The question addressed here is which strain along [1-100] under uniaxial stress yields a density of states near the Fermi level of 0.30 states/eV per atom for VSnSe2S2 (P3m1), within 0.01 states/eV per atom. It is answered by PBE+D3(BJ) calculations in GPAW. The set of settings for which runs are possible is limited to -4.5, -3, -1.5 and 0 %.

The first calculation, at -3 %, gives 0.33 states/eV per atom.

As the value is too high and one run gives no indication of the direction to take, the calculation is repeated at -1.5 %, yielding 0.36 states/eV per atom.

The last two runs define a straight line that meets the target near -4.5 %. The closest setting that can be used is -4.5 %, which gives 0.30 states/eV per atom.

The result therefore agrees with the target of 0.30 states/eV per atom within the tolerance, so no further runs were made. In total, three runs were required.